To find the share of Fe replaced by Cu at which MnFeCoNi (P4mm) has a density of 8.412 g/cm³ (within 0.030 g/cm³), calculations were run with PBE using VASP 6.6.1. The settings covered by the runs are 0, 25, 50, 75 and 100 %. No other settings can be checked with this data.

A first run is made at 50 %. It gives 8.245 g/cm³.

Too low so far. A second point is needed to find the direction, and the run at 100 % gives 8.576 g/cm³.

From a straight line through the last two points, the target lies at about 75 %. The run at 75 %, which is closest to that, gives 8.404 g/cm³.

This is within the tolerance, and the search ends after three runs.

Below, the runs described in this section are gathered in one table, kept in the order in which they were made.

```
share replaced (%)  density (g/cm³)
50                            8.245
100                           8.576
75                            8.404
```